At which biaxial strain in the (0001) plane does the volume per atom of LiNbO3 (R-3) come to 10.754 Å³, within 0.040 Å³? This is answered with calculations in the unnamed plane-wave code, using PBEsol. Calculations are available only at -2.4, -1.2, 0, +1.2 and +2.4 %.

At 0 %, the first run gives 11.047 Å³.

The current value is too high. From physics, stretching a crystal usually gives it more volume. The search therefore moves to −1.2 %. This run gives 10.829 Å³.

The last step moved toward the target but fell short. So the next setting is −2.4 %, further along. The result is 10.619 Å³.

The settings −2.4 % and −1.2 % are neighbours. The target of 10.754 Å³ lies between their results. Neither result is within the tolerance. The closer one comes from −1.2 %, with 10.829 Å³. A straight line between the two results reaches the target at about −1.6 %.